The goal is a density of states near the Fermi level of 1.13 states/eV per atom, within 0.04 states/eV per atom, and the candidates are 11 crystals that contain hafnium. Calculations with PBEsol in GPAW 26.7.0 are done for one candidate at a time. From earlier calculations, the mean nearest-neighbour distance is already known for each candidate. The values are as follows.

| candidate | mean nearest-neighbour distance (Å) |
|---|---|
| Hf2VCo (P4/mmm) | 2.7339 |
| HfMoB4 (Pmmm) | 1.9798 |
| HfTa3 (P-6m2) | 2.9187 |
| HfTi3N4 (Pm-3m) | 2.1525 |
| HfTiCrN3 (I4mm) | 2.0370 |
| ScHfMn4 (F-43m) | 2.5700 |
| HfNi2W (Pmmm) | 2.6176 |
| HfMoC2 (P-3m1) | 2.2462 |
| Hf2NbN3 (Immm) | 2.2173 |
| HfTiSi3Ge (C2) | 2.6021 |
| ZrHfAlNi (F-43m) | 2.8001 |

Earlier results for crystals that contain hafnium show that those with a larger mean nearest-neighbour distance mostly have a higher density of states near the Fermi level. This guides the choice of candidates. A first calculation for HfTiSi3Ge gives a density of states near the Fermi level of 0.35 states/eV per atom. The result is below the target. We therefore move to a crystal with a larger mean nearest-neighbour distance, namely ZrHfAlNi (2.8001 Å), which gives 1.68 states/eV per atom. From the last two results, a straight line reaches the target at a mean nearest-neighbour distance of roughly 2.7182 Å. The remaining candidate closest to this is Hf2VCo, at 2.7339 Å, and it gives 1.13 states/eV per atom. This crystal meets the requirement, and the search ends here.